The question is at what pressure the c-axis product of resistivity and mean free path of TaS2 (CdI2 type) equals 21.94 ×10⁻¹⁶ Ω m², give or take 0.60 ×10⁻¹⁶ Ω m². Each run is a PBE+D3(BJ) calculation in VASP. Only a fixed set of settings can be run here: 0, 2, 4 and 8 GPa.

The first run, at 0 GPa, gives 33.95 ×10⁻¹⁶ Ω m². Too high on the first run, at the edge of the range. Only one direction is left to search. With 4 GPa, the result is 25.66 ×10⁻¹⁶ Ω m².

Closer, but not there yet. We continue to 8 GPa and get 21.89 ×10⁻¹⁶ Ω m². This meets the target, and we stop. An interpolation between the runs suggests that 21.94 ×10⁻¹⁶ Ω m² is hit exactly at about 7.95 GPa.

Here are the runs from this text, listed in order.

```
pressure (GPa)  c-axis product of resistivity and mean free path (×10⁻¹⁶ Ω m²)
0                                                                        33.95
4                                                                        25.66
8                                                                        21.89
```